Which of 9 crystals of space group Cm that contain sulfur has a shear modulus of 27.78 GPa, within 0.30 GPa? The shear modulus is calculated for one candidate at a time with PET-OMat-S+D3(BJ) in UPET.

The following values of formation energy come from earlier calculations on the candidates.

| candidate | formation energy (eV/atom) |
|---|---|
| ZrHf2SeS5 | -1.635 |
| In8Te2Se3S3 | -0.459 |
| In3Se2S | -0.526 |
| ZnCd6Te6S | -0.394 |
| Bi4TeSe2S3 | -0.366 |
| GaIn7S8 | -0.608 |
| ZnCd5SeS5 | -0.680 |
| Al3Se2S | -0.734 |
| Ga3Se2S | -0.607 |

Among crystals of space group Cm that contain sulfur, a higher formation energy has mostly gone with a lower shear modulus in earlier results, and the search uses this as a guide. The search starts with Al3Se2S, whose shear modulus comes out as 17.47 GPa. The value falls short of the target. Next is ZrHf2SeS5, which has a lower formation energy (-1.635 eV/atom), and it gives 27.66 GPa. With this result the target is met, and the search among the crystals is complete.